For TiPtGe (half-Heusler), I need the share of Pt replaced by Ni that brings the volume per atom to 17.97 Å³, within 0.10 Å³. The runs use SevenNet-0 in SevenNet. I have no settings other than 0, 25, 50, 75 and 100 % to work with.

Starting point 50 %. Result: 16.61 Å³. The value is too low, and one run gives no direction. Second run at 75 %: 15.93 Å³.

The step went the wrong way. At 0 %, on the other side, I get 17.93 Å³. This result is within the tolerance, so no further runs are needed.